Screening of crystals of space group R-3 for a chosen volume per atom

This search looks through 13 crystals of space group R-3 for a volume per atom of 16.393 Å³, within 0.500 Å³. I ran r2SCAN calculations in the unnamed code for one candidate after another. The candidates and their known mean atomic mass are as follows.

```
candidate,mean atomic mass (u)
CuGeO3,36.83
MoBiF6,52.36
MgTiSe3,61.82
RbSbF6,40.15
LiTaO3,47.18
LiSbO3,35.34
Ga3InO6,42.00
MgTiO3,24.03
TiAlBi2O6,58.88
CuAu5Sn6,146.72
Y3Ag4,99.74
Ga2S3,47.13
GaInSe3,84.29
```

To choose among the candidates, I rely on earlier results for crystals of space group R-3, which show that those with a higher mean atomic mass mostly have a larger volume per atom.

Starting candidate: Ga3InO6, result 10.384 Å³. The result is below the target. Next came GaInSe3, with a higher mean atomic mass of 84.29 u, which gave 23.643 Å³. The two latest results, joined by a straight line, point to a mean atomic mass of roughly 61.17 u. I chose MgTiSe3, whose mean atomic mass of 61.82 u is closest, and got 22.241 Å³. To bring the value down, I picked LiTaO3, with a lower mean atomic mass (47.18 u), and got 11.172 Å³. A straight line through the last two results puts the target at a mean atomic mass of about 54.09 u. Of the remaining candidates, MoBiF6 comes nearest (52.36 u), and it gave 16.200 Å³. This is the crystal the search was meant to find, and no further candidates need checking.